A target band gap among crystals that contain yttrium

This search covers 10 crystals that contain yttrium. The goal is a band gap of 1.97 eV, within 0.20 eV. Each candidate is calculated in turn with PBE in GPAW 26.7.0. The following values of the volume per atom were calculated earlier. There is one per candidate.

```
candidate	volume per atom (Å³)
YAgO3 (P6_3cm)	14.0
YNbSi2O8 (I-4)	10.2
LaYRu4P4 (C2/m)	16.5
YIn2N3 (Immm)	13.6
YTe (zinc blende)	40.2
YAlO3 (C2/m)	12.1
YTlS2 (R-3m)	26.4
YHg (CsCl type)	26.0
LaYSc2O6 (R32)	13.1
YScAl2N4 (P3m1)	13.4
```

Among crystals that contain yttrium, a larger volume per atom usually goes with a smaller band gap. The search uses this to pick the next candidate.

The first candidate is LaYSc2O6. Its band gap comes out as 3.98 eV. The result is above the target. The next candidate should have a larger volume per atom. That is YTlS2, at 26.4 Å³, which gives 1.48 eV. From a straight line through the last two results, the volume per atom should be about 23.8 Å³. YHg, with 26.0 Å³, is the nearest one left. It gives 0.00 eV. The result for YHg moved away from the target, against the rule of thumb. So the volume per atom is not all that counts. The search goes on. As the result is too low, YAgO3 is calculated next, its volume per atom of 14.0 Å³ being smaller. It yields 0.00 eV. The result is below the target. The next candidate should have a smaller volume per atom. That is YScAl2N4, at 13.4 Å³, which gives 2.10 eV. This crystal meets the target. No further candidates were checked.